Lattice parameter c of Ga2PbO4 (Ama2) as a function of share of Ga replaced by Al

Target: lattice parameter c of Ga2PbO4 (Ama2) at 5.18 Å ± 0.01 Å. Variable: share of Ga replaced by Al. Method LDA, program SIESTA. Runs are available only at 0, 25, 50, 75 and 100 %.

At 100 %: 5.04 Å.

Result of the first run is below the target. That run already sat at the limit of the range, so the search can only move one way. 75 % gives 5.09 Å.

A line through the last two results gives about 30 %. Nearest setting is 25 %, result 5.18 Å.

This is within the tolerance around the target of 5.18 Å, so the search ends here after three runs.